The task was to set the share of Cd replaced by Hg so that CdSbS2Cl (Pnma) had an effective electron mass of 0.295 mₑ, within 0.008 mₑ. Calculations with PBE in VASP answered it. The answer had to come from runs at 25, 50, 75 and 100 %. Those were the only settings allowed.

The search began at 25 %, which gave 0.459 mₑ.
The first run sat at the edge of the available settings, and its value came out too high. That left one side to search. 75 % came next and gave 0.361 mₑ.
The last step went the right way but not far enough. The next run was at 100 %. It gave 0.300 mₑ.
This was within the tolerance. The search stopped.